Which pressure brings the mean nearest-neighbour distance of RbNbF3 (cubic perovskite) to 2.2184 Å, within 0.0060 Å, can be answered with PET-MAD-S 1.6 calculations in UPET, and that is what was done here. We can run the calculation at 0, 4, 8, 12 and 16 GPa and at no other setting.

At 12 GPa, the first result is 2.2367 Å. At this point the result is too high. We know that pressure usually brings the atoms closer together, so the search moves to 16 GPa, and that run gives 2.2144 Å. The result is within the tolerance, which ends the search after two runs. Interpolated from the runs, exactly 2.2184 Å corresponds to around 15.28 GPa.